### Adjusting biaxial strain in the (100) plane to reach a target band gap in VPb2SbO6 (Amm2)

For VPb2SbO6 (Amm2), the biaxial strain in the (100) plane is varied until the band gap comes to 1.760 eV within 0.006 eV, with each run calculated by r2SCAN in the unnamed plane-wave code. These results rest on structures relaxed earlier with PBE. The available settings are 0, +0.75, +1.5 and +2.25 %, and runs at settings in between are not possible.

The first run, at +0.75 %, gives 1.712 eV. That is too low, and one run does not show which way to go, so a second run follows at +1.5 %. It gives 1.744 eV. That step went the right way but not far enough, so the next run is at +2.25 %. It gives 1.773 eV. The search ends without a setting that meets the tolerance. Results for the neighbouring settings +1.5 % and +2.25 % bracket 1.760 eV, yet both miss it. Closest is +2.25 %, with 1.773 eV, and linear interpolation places the target near +1.91 %.